A target band gap among crystals that contain tin

Among 8 crystals that contain tin, one with a band gap within 0.200 eV of 6.137 eV is sought. Calculations with G0W0@HSE06 in VASP are run for one candidate at a time. All structures were first relaxed with r2SCAN, and these relaxed structures were used here. The following table lists the known mean atomic mass of each candidate.

\begin{tabular}{lrr}
\hline
candidate & structure & mean atomic mass (u) \\
\hline
ZrSnPb2O6 & P4/mmm & 72.0 \\
Hf3SnO8 & P2 & 65.2 \\
ZnAg2SnS4 & Ama2 & 66.0 \\
SnPb3Te4 & C2/m & 156.3 \\
MgAg2SnS4 & Ama2 & 60.9 \\
Mg2GeSnO6 & R3 & 33.6 \\
Ca3HfSnO7 & I4mm & 44.1 \\
WSnO5 & C2 & 54.6 \\
\hline
\end{tabular}

Guided by earlier results for crystals that contain tin, the search assumes that a higher mean atomic mass mostly means a smaller band gap. A first calculation for SnPb3Te4 yields a band gap of 0.794 eV. Since the value is below the target, a candidate with a lower mean atomic mass is chosen: ZnAg2SnS4, at 66.0 u. Its result is 1.234 eV. That is too low, so a crystal with a lower mean atomic mass comes next: Mg2GeSnO6, with 33.6 u. It gives 6.191 eV. This is the crystal that was looked for, so the search ends here.